Finding the biaxial strain in the (001) plane at which Co2NiPt (P4/mmm) has a given mean nearest-neighbour distance

Find the biaxial strain in the (001) plane for which the mean nearest-neighbour distance of Co2NiPt (P4/mmm) equals 2.5116 Å, within 0.0030 Å. The calculations use PBEsol and run in VASP. The runs can be done at -2.4, -1.6, -0.8 and 0 %. No other settings are possible.

First, a run at -2.4 %. This gives 2.4696 Å. The value so far is too low. We know that stretching a crystal usually moves its atoms apart. So the next setting is -0.8 %, on the side this points to. It gives 2.5101 Å. The target of 2.5116 Å is reached within the tolerance. The search ends after two runs.